At which biaxial strain in the (0001) plane does the band gap of Ge3N4 (P6_3/m) reach 1.95 eV, within 0.04 eV? PBE calculations in CP2K are used to find out. Runs are available only at -1.2, 0, +1.2 and +2.4 %.

At 0 %, the starting point, the result is 1.77 eV. This is too low, and one run does not show which way to go, so a second run is made at +2.4 %. It gives 1.15 eV. The last two results, joined by a straight line, point to about -0.7 %. We run the nearest available setting, -1.2 %, and obtain 1.97 eV. The result matches the target of 1.95 eV within the tolerance, so the search stops after three runs.

The complete set of runs, in the order they were made, appears in the table below.

```
strain (%),band gap (eV)
0,1.77
2.4,1.15
-1.2,1.97
```